This search targets a volume per atom of 13.90 Å³ (within 0.02 Å³) for Sr2RuO4 (I4/mmm), varying the biaxial strain in the (001) plane. All runs use MACE-MPA-0 in MACE 0.3.16. Runs can be performed at -2.25, -1.5, -0.75 and 0 %, but not at any intermediate setting.

The first calculation, at 0 %, yields 14.06 Å³.
The value we have is too high, and stretching a crystal usually gives it more volume. This places the next run at -0.75 %, which returns 13.94 Å³.
Not far enough yet. Continuing to -1.5 % gives 13.83 Å³.
We close the search with -0.75 % as the best setting, at 13.94 Å³, though it is outside the tolerance. The target of 13.90 Å³ lies between the results for the neighbours -1.5 % and -0.75 %, and a straight line between them meets it at about -1.02 %.